### Picking a crystal with a given band gap from crystals that contain barium

Using rev-vdW-DF2 in CP2K, we calculate the band gap of 10 crystals that contain barium one by one until one comes within 0.1 eV of 1.4 eV. Before these calculations, all structures were relaxed with PBEsol. The table below gives the mean atomic mass of each candidate, which is known beforehand.

| candidate | structure | mean atomic mass (u) |
|---|---|---|
| Ba2ScCu3O7 | Pmmm | 47.9 |
| Ba3ZrSn2O9 | P4/mmm | 59.0 |
| BaCa2F6 | P-3m1 | 36.8 |
| Ba3In2O6 | I4/mmm | 67.1 |
| BaZn2F6 | P-3m1 | 42.5 |
| Ba2ZnTeO6 | Fm-3m | 56.4 |
| Ba3NaN | P6_3/mmc | 89.8 |
| Ba2ZrTiO6 | Amm2 | 51.0 |
| BaCu2S2 | I4/mmm | 65.7 |
| BaScGa8 | C2/m | 74.0 |

For crystals that contain barium, earlier results suggest that the mean atomic mass and the band gap tend to move in opposite directions: a higher mean atomic mass mostly means a smaller band gap. That guides which candidate to try. Our first calculation is for Ba3NaN. The result is 0.0 eV. The result is below the target, so we move to a lower mean atomic mass and try BaScGa8, at 74.0 u. It gives 0.0 eV. Since that falls short, we go for a lower mean atomic mass. BaCu2S2, with a mean atomic mass of 65.7 u, gives 0.2 eV. To bring the value up, we choose a crystal with a lower mean atomic mass, namely Ba3ZrSn2O9 (59.0 u). The result is 1.4 eV. This is close enough to the target of 1.4 eV, so the search ends with this crystal after four runs.